Finding the pressure at which GeSn4C3 (P3m1) attains a target lattice parameter c

Calculations with VASP at the LDA level were used to find the pressure for which the lattice parameter c of GeSn4C3 (P3m1) lies within 0.0100 Å of 12.6288 Å. Only a fixed set of settings could be run, namely 0, 2, 4 and 8 GPa.

My first calculation was made at 2 GPa and gave 12.5648 Å.

The last result was too low, and because pressure usually shortens the lattice parameters, the following run used 0 GPa. It returned 12.6276 Å.

This is within the tolerance, so the search ended there after two runs.